The volume per atom of MgTi2NiO6 (R3) is to be brought to 9.991 Å³, within 0.020 Å³, by choosing the biaxial strain in the (0001) plane. Each run is a PBEsol calculation in VASP. The available settings are -1, 0, +1 and +2 %. Runs cannot be performed anywhere else.

At +2 % the result is 10.230 Å³.

The current result is too high. Given that stretching a crystal usually gives it more volume, +1 % is the sensible next choice, and it yields 10.112 Å³.

Linearly, the target would lie at about 0.0 %. The closest setting available is 0 %. It gives 9.997 Å³.

The result agrees with the target of 9.991 Å³ within the tolerance, so no further runs are needed.